**Selection of a crystal with a target mean nearest-neighbour distance from crystals of space group R3 that contain oxygen**

Calculations with r2SCAN in the unnamed code were performed for one candidate at a time, in order to identify among 10 crystals of space group R3 that contain oxygen one whose mean nearest-neighbour distance is 1.9515 Å, within 0.0090 Å. The following table gives the known mean atomic mass of every candidate.

```
candidate   mean atomic mass (u)
ScIn3O6                       49
ScGaIn2O6                     44
NaHf2BiO6                     68
ScGa3O6                       35
ScAlGa2O6                     31
LiAgBi2O6                     63
Mg2Zn3CdO6                    38
ScAl3O6                       22
YScAlInO6                     37
ScAl2GaO6                     26
```

The selection was guided by earlier results for crystals of space group R3 that contain oxygen, in which a higher mean atomic mass is mostly accompanied by a larger mean nearest-neighbour distance.

1. A value of 1.9165 Å was obtained for the first candidate, ScAlGa2O6.
2. Too low a result led to the choice of a crystal with a higher mean atomic mass, namely YScAlInO6 (37 u), which yielded 1.9935 Å.
3. By a linear estimate from the two latest results, the target corresponds to a mean atomic mass of about 34 u. The closest remaining candidate, ScGa3O6 at 35 u, yielded 1.9404 Å.

The search for a crystal with a target of 1.9515 Å ended without success. It was inferred from the results and from the guiding rule that the mean atomic mass of such a crystal should lie between 35 u and 37 u. No untried candidate was available in this range, and the closest result recorded was ScGa3O6's, at 1.9404 Å.